### Search among crystals that contain aluminium for a given density of states near the Fermi level

Calculations with PW91 in Quantum ESPRESSO were made for one candidate after another, to find among 11 crystals that contain aluminium one with a density of states near the Fermi level of 0.26 states/eV per atom within 0.01 states/eV per atom. The crystal structures had been relaxed beforehand with PBE. The candidates and their known values of mean atomic mass were as follows.

```
candidate            mean atomic mass (u)
AlIn4P2N3 (R3m)                      59.0
Sr2AlIn2Pb (P3m1)                   106.5
Al3PtRh2 (Cmmm)                      80.3
BaLuAl4Ge4 (P2/m)                    71.1
Al3Cu3Ir2 (P-6m2)                    82.0
Al3Ni2 (P-3m1)                       39.7
CaLuAl4Ge4 (P2/m)                    61.3
Al2W (antifluorite)                  79.3
AlIn6 (C2/m)                        102.3
SrLuAl4Ge4 (P2/m)                    66.1
AlCu2Pt (R-3m)                       87.3
```

For crystals that contain aluminium, earlier results showed that the density of states near the Fermi level was mostly higher where the mean atomic mass was higher. The search made use of this.

1. First, BaLuAl4Ge4 was calculated, giving 0.23 states/eV per atom.
2. The result fell short of the target, and Al3PtRh2, whose mean atomic mass was 80.3 u, was chosen for its higher mean atomic mass. It gave 0.26 states/eV per atom.

With this result, the crystal that had been sought was found after two runs.